Screening of crystals that contain indium by elastic constant C11

The task is to find which of 13 crystals that contain indium has an elastic constant C11 of 293.27 GPa, within 10.00 GPa. The elastic constant C11 is calculated for one candidate at a time with SevenNet-l3i5 in SevenNet. From previous calculations, the following values of the formation energy are known for the candidates.

| candidate | formation energy (eV/atom) |
|---|---|
| TaNb3In2Ge4Sb2 (I4mm) | -0.16 |
| ScGaIn2O6 (R3) | -2.09 |
| GaInCdSe4 (I-4) | -0.61 |
| GaIn2AsN4 (I-4) | 0.17 |
| AlGa3In2N6 (P3m1) | -0.40 |
| Y2ScInN4 (R3m) | -1.27 |
| AlInS3 (P6_3/mmc) | -0.71 |
| LuGa2InO6 (P-3m1) | -2.25 |
| In4Ni (I4/mmm) | -0.03 |
| Ga2InSbAs2 (P3m1) | -0.22 |
| ZrHfIn2Si2 (P-3m1) | -0.03 |
| LuAlIn2O6 (R3) | -2.40 |
| Na2AlIn (F-43m) | -0.03 |

In earlier work on crystals that contain indium, crystals with a higher formation energy have mostly shown a lower elastic constant C11. The next candidate is chosen with this in mind. For LuGa2InO6, the first candidate, the calculation gave 250.08 GPa. As the value is too low, the search moved to a lower formation energy, choosing LuAlIn2O6 (-2.40 eV/atom). The calculation gave 288.93 GPa. This identifies the crystal in question, and no further candidates were examined.